Using GPAW with HSE06@PBE, we search for the thickness of a film with (110) faces at which InP (zinc blende) reaches a band gap of 2.382 eV, within 0.040 eV. These calculations start from structures that had been relaxed with PBEsol, not with the method used for the values themselves. Calculations are available only at the following settings: 4.2, 8.3, 12.5 and 16.6 Å.

The search begins at 12.5 Å, where the result is 1.775 eV. The result is too low, but one run says nothing about the direction. A second run at 16.6 Å gives 1.676 eV. Since the last step went the wrong way, we switch to the other side. At 4.2 Å the result is 2.378 eV. That is close enough to 2.382 eV, and the search stops after three runs.